The question here is which biaxial strain in the (010) plane gives Ge2TeSe (Pmn2_1) an effective hole mass of 0.325 mₑ, within 0.010 mₑ. We calculate the effective hole mass with GLLB-SC, using GPAW. The crystal structures come from an earlier relaxation with r2SCAN+rVV10. For this question, the available settings are -1.2, 0, +1.2 and +2.4 %, and we cannot compute any values in between.

We start at 0 % and obtain 0.234 mₑ. We are below the target but cannot yet tell which way to go, so we run at -1.2 % as well. This gives 0.186 mₑ. From a linear estimate based on the last two runs, we expect the target near +2.3 %. We run at +2.4 %, the closest available setting, and obtain 0.383 mₑ. A straight line through the last two runs reaches the target at about +1.3 %. The nearest available setting is +1.2 %, which gives 0.321 mₑ. This meets the target of 0.325 mₑ within the tolerance, and the search finishes after four runs.

To keep track of the steps, the table below sets out every run in the order in which it happens.

```
strain (%)  hole mass (mₑ)
0                    0.234
-1.2                 0.186
2.4                  0.383
1.2                  0.321
```